To find the biaxial strain in the (0001) plane for which the density of Ag2Au5 (R-3m) is 17.096 g/cm³ (within 0.020 g/cm³), I ran a series of EAM calculations in LAMMPS 22 Jul 2025. Only -1.5, -0.75, 0, +0.75 and +1.5 % can be used as settings.

The first run, at 0 %, gives 16.879 g/cm³. At this point the result was too low. It is known that stretching a crystal usually lowers its density, so the next run used -1.5 % and gave 17.097 g/cm³. This falls within the tolerance, which ends the search after two runs. By interpolation between the runs, the value of exactly 17.096 g/cm³ corresponds to roughly -1.493 %.